Which of 10 crystals that contain caesium has a maximum zone-centre phonon frequency without LO shift of 232.3 cm⁻¹, within 8.0 cm⁻¹? We calculate the maximum zone-centre phonon frequency without LO shift with PBEsol in GPAW 26.7.0, one candidate at a time. Earlier calculations give the volume per atom of each candidate:

<table>
<tr><th>candidate</th><th>volume per atom (Å³)</th></tr>
<tr><td>Cs2SiF6 (Fm-3m)</td><td>19.161</td></tr>
<tr><td>CsAuSe (Cmcm)</td><td>35.433</td></tr>
<tr><td>Cs2HfS3 (P2_1/m)</td><td>28.503</td></tr>
<tr><td>CsNaSe (P4/nmm)</td><td>36.974</td></tr>
<tr><td>CsICl2 (R-3m)</td><td>34.154</td></tr>
<tr><td>CsRbSnI6 (F-43m)</td><td>42.371</td></tr>
<tr><td>CsKZnSe2 (P-4m2)</td><td>31.123</td></tr>
<tr><td>CsSr2AsCl2 (P-6m2)</td><td>33.118</td></tr>
<tr><td>CsGeI2Br (P4/mmm)</td><td>37.814</td></tr>
<tr><td>Cs2Ca2BrCl5 (Cmmm)</td><td>31.570</td></tr>
</table>

Among crystals that contain caesium, earlier results link volume per atom and maximum zone-centre phonon frequency without LO shift: those with a larger volume per atom mostly have a lower maximum zone-centre phonon frequency without LO shift. This helps us pick.

1. The search begins with CsNaSe, which gives 204.7 cm⁻¹.
2. This is too low. So the next crystal should have a smaller volume per atom. We take CsAuSe, with volume per atom 35.433 Å³. It gives 234.3 cm⁻¹.

So this is the crystal we were looking for.